This page follows a search among 10 crystals that contain titanium for a density of states near the Fermi level of 1.52 states/eV per atom, within 0.03 states/eV per atom. Each candidate gets its own LDA (VWN) calculation in FLEUR. All structures come from a prior relaxation with PBEsol. We start from the mean atomic mass, already known for all candidates:

| candidate | mean atomic mass (u) |
|---|---|
| TiTaSi2 (P-6m2) | 71.25 |
| Ti2Co (antifluorite) | 51.56 |
| TiTaSi (half-Heusler) | 85.63 |
| Ti3Co3SiGe2 (P-6) | 54.86 |
| YTiO3 (cubic perovskite) | 36.95 |
| TiAlCoCu (P4mm) | 49.33 |
| HfTi2C2N (P-3m1) | 52.04 |
| TiTaMo2 (P4mm) | 105.18 |
| Ti3Sn (P6_3/mmc) | 65.58 |
| HfTiN2 (P-6m2) | 63.59 |

The choice of candidates follows earlier results for crystals that contain titanium, in which those with a higher mean atomic mass mostly show a higher density of states near the Fermi level. First comes Ti3Sn, with a result of 1.04 states/eV per atom. Since the value is too low, we try TiTaSi, which has a higher mean atomic mass (85.63 u). It gives 1.53 states/eV per atom. This crystal matches the target of 1.52 states/eV per atom, and the search ends.